Search over biaxial strain in the (0001) plane for a target volume per atom in Zn7Te5Se2 (R3m)

The aim is to find the biaxial strain in the (0001) plane at which the volume per atom of Zn7Te5Se2 (R3m) reaches 26.910 Å³, within 0.050 Å³. This is determined by calculations with PBE in VASP 6.6.1. Of all conceivable settings, runs are possible only at -2.4, -1.6, -0.8 and 0 %.

Starting at 0 % gave 27.818 Å³. It is known that stretching a crystal usually gives it more volume. Because the current value is too high, -1.6 % was chosen next, and it yielded 27.191 Å³. A linear estimate from the last two results places the target near -2.32 %. The closest available setting is -2.4 %, which gave 26.880 Å³. This is within the tolerance of the target, and the search was ended after three runs.

The following table collects every run described in this section, ordered as they were made.

```
strain (%)  volume per atom (Å³)
0                         27.818
-1.6                      27.191
-2.4                      26.880
```